Using WC in SIESTA, I searched for the biaxial strain in the (10-10) plane at which GaN (wurtzite) has a band gap of 1.44 eV, to within 0.03 eV. The available runs cover 0, +1, +2 and +3 % and nothing in between.

The run at 0 % comes out at 1.86 eV.

My first run used a setting at one end of the available range, and the value came out too high. That left only the settings on one side. I ran +2 % next, and it gave 1.50 eV.

The last step went the right way but not far enough, so I go further, to +3 %. It gives 1.33 eV.

Neither +2 % nor +3 % gives a result within the tolerance, although these neighbouring settings bracket the target of 1.44 eV. +2 % is the closer of the two, with 1.50 eV. If the value changes linearly between them, the target lies at about +2.4 %.